### Searching crystals that contain aluminium for a given minimum direct gap

The task is to find, among 14 crystals that contain aluminium, one with a minimum direct gap of 0.98 eV, within 0.20 eV. Candidates are calculated one by one with PBEsol in VASP. The geometries come from an earlier relaxation with PBE. Candidates and their known mean atomic mass:

| candidate | structure | mean atomic mass (u) |
|---|---|---|
| AlGaIn2O6 | R3 | 42 |
| Al4C3 | R-3m | 21 |
| AlBO3 | R-3c | 17 |
| AlAgSe2 | I-42d | 73 |
| Al2GaInO6 | Cm | 33 |
| ScAl2InCd2O8 | Pm | 40 |
| ScAlIn2N4 | P-42m | 45 |
| TaNbAl2Fe4 | R-3m | 69 |
| BaAl2SnO6 | R3 | 41 |
| LaAl2BiO6 | P4/mmm | 50 |
| La2ScAlO6 | R-3 | 45 |
| Al2SbAs | R3m | 63 |
| Al3AsP2 | I-4m2 | 36 |
| YScAl2O6 | P-3m1 | 28 |

Earlier results for crystals that contain aluminium show a trend. Those with a higher mean atomic mass mostly have a smaller minimum direct gap. This guides the choice.

1. First candidate: ScAlIn2N4, giving 1.47 eV.
2. The result is above the target. So the next pick is LaAl2BiO6, with a higher mean atomic mass of 50 u. It gives 3.06 eV.
3. With LaAl2BiO6 the result got worse, not better. So the mean atomic mass is not the whole story. The search continues. Since the result is too high, the next candidate has a higher mean atomic mass. This is AlAgSe2, with 73 u. Its result: 1.00 eV.

AlAgSe2 gives 1.00 eV. This meets the target of 0.98 eV. The search took three runs.